# Finding the share of Si replaced by Sn at which Ti3MoSi4 (Pm) reaches a target lattice parameter b

The question addressed is which share of Si replaced by Sn gives Ti3MoSi4 (Pm) a lattice parameter b of 3.819 Å to within 0.007 Å. The answer comes from a series of PET-OMAD-S calculations in UPET. Runs are possible only at the following settings: 0, 6.25, 12.5 and 25 %.

A first calculation at 0 % yields 3.683 Å. With the starting setting at the edge of what is available and its result below the target, the search can only proceed in one direction. It moves to 6.25 %, where the calculation returns 3.736 Å. Drawing a straight line through the two most recent results puts the target near 16.0 %, so the next run uses the closest available setting, 12.5 %, and obtains 3.788 Å. The direction of the last step was right but its size was too small, so 25 % is tried next and gives 3.820 Å. The result is within the tolerance, so the workflow accepts it and stops the search. If the results are interpolated, exactly 3.819 Å corresponds to a setting of about 24.61 %.